**The biaxial strain in the (0001) plane required for a target minimum direct gap in WSe2 (P6_3/mmc)**

To locate the biaxial strain in the (0001) plane that brings the minimum direct gap of WSe2 (P6_3/mmc) to 1.242 eV (tolerance 0.020 eV), we carried out a series of PBE+D3(BJ) calculations with GPAW. Calculations are available only at the following settings: 0, +1, +2 and +3 %.

An initial calculation at 0 % yields 1.568 eV. The first run used the extreme setting and returned a value that was too high. This left settings on a single side of it, of which +1 % was tried next. The result was 1.446 eV. Drawing a straight line through the two most recent runs gives an estimate of about +2.7 %. The nearest setting available is +3 %, which yields 1.232 eV. The tolerance is thus satisfied, and the search terminates after three runs.